Take 10 crystals that contain carbon. We're looking for a longitudinal speed of sound of 9.276 km/s, to within 0.080 km/s. We compute one candidate at a time, with r2SCAN in the unnamed plane-wave code. The table lists the mean atomic mass for each candidate. We have those numbers already.

| candidate | structure | mean atomic mass (u) |
|---|---|---|
| HfTi2CN2 | P-3m1 | 52 |
| TiMoC | I4_1md | 52 |
| Hf2NbCN2 | P3m1 | 82 |
| HfTaNb2C4 | I-4m2 | 74 |
| HfTi2C2N | I4mm | 52 |
| Si2SnC | P31m | 47 |
| HfVWC2 | R3m | 87 |
| Ti3Al2WC2 | P3m1 | 51 |
| Si7C | Pmm2 | 26 |
| ZrHfAsC | P4/mmm | 89 |

Earlier results for crystals that contain carbon show a pattern. Those with a higher mean atomic mass mostly have a lower longitudinal speed of sound. We use that to pick the next candidate. For TiMoC, the longitudinal speed of sound is 6.713 km/s. That's our starting point. Below target. Next is Si7C, whose mean atomic mass is lower, at 26 u. We get 9.266 km/s. That is close enough to 9.276 km/s. We are done after two runs.